Biaxial strain in the (001) plane required for a target minimum optical phonon frequency in RbYTeO (Pmm2)

The target is a minimum optical phonon frequency of 51 cm⁻¹ for RbYTeO (Pmm2), within 1 cm⁻¹, and the setting to be found is the biaxial strain in the (001) plane. All runs use PET-OMat-S+D3(BJ) in UPET 0.3.1. Runs are possible at -2.25, -1.5, -0.75 and 0 % and at no other setting.

At 0 %, the first calculation gives 56 cm⁻¹. The starting setting sat at the edge of what is available, and the value it produced is too high. That leaves only settings on one side. Running -1.5 % next gives 43 cm⁻¹.

The straight line through the last two points crosses the target at about -0.58 %. Running at -0.75 %, the closest available setting, gives 51 cm⁻¹. This is within the tolerance, so the search ends here after three runs.